At which biaxial strain in the (111) plane does the band gap of WO3 (ReO3 type) come to 1.606 eV, within 0.007 eV? This was determined from HSE06 calculations in the unnamed code. Within this study, runs can be made at 0, +1.2, +2.4 and +3.6 % and at no other setting.

We started at 0 %, which gives 1.735 eV. +2.4 % was tried next, because the first run, made at the end of the range of settings, gave a value that was too high and left candidates on one side only. It gave 1.657 eV. The linear estimate from the last two runs is about +4.0 %. Choosing the nearest setting, +3.6 %, gives 1.601 eV. No further settings were tried, as this value falls within the tolerance. The search thus required three runs.